Here we want to know what biaxial strain in the (010) plane brings the density of HfTiSi2Ge2 (F222) to 7.28 g/cm³, within a tolerance of 0.01 g/cm³. Each step is a calculation with CHGNet 0.3.0 using the chgnet package. You cannot pick any value you like here. Runs are possible at -1.6, -0.8, 0, +0.8 and +1.6 %, and at no other settings.

To begin, a run at 0 % yields 7.17 g/cm³. So far the value is too low. Since stretching a crystal usually lowers its density, the next setting should lie on the side this points to, so we try -0.8 %. It gives 7.23 g/cm³. Next, we draw a straight line through the last two points. It meets the target near -1.47 %, so we run at -1.6 %, the closest setting, and get 7.28 g/cm³. This result is close enough to the target of 7.28 g/cm³, and the search stops here after three runs.

All of the runs discussed so far are collected in the following table, from first to last.

```
strain (%),density (g/cm³)
0,7.17
-0.8,7.23
-1.6,7.28
```